Which of the 11 single layers has an electron affinity of 3.731 eV? A result within 0.060 eV is accepted, and the electron affinity is obtained for each candidate separately from MS2 calculations in VASP 6.6.1. All structures used here had been relaxed beforehand, with PBE+D3(BJ).

The table below lists the band gap of the candidates, taken from earlier calculations.

| candidate | band gap (eV) |
|---|---|
| BiSbTe2Se | 0.79 |
| CdPbI4 | 2.55 |
| WS2 | 1.98 |
| PtSnS4 | 1.58 |
| SnSe2 | 1.04 |
| MoS2 | 1.80 |
| MoSe2 | 1.59 |
| GeSn2Se6 | 0.72 |
| WMoSe2S2 | 1.61 |
| MgHgI4 | 2.24 |
| PtO2 | 2.02 |

Earlier results for single layers show a tendency for a larger band gap to go with a smaller electron affinity, and this tendency guides the search.

For PtO2, taken first, the electron affinity comes out as 5.251 eV.

A value above the target calls for a crystal with a larger band gap. The choice falls on CdPbI4 (2.55 eV), which yields 3.729 eV.

This crystal meets the target within the tolerance, and no further candidates are examined after two runs.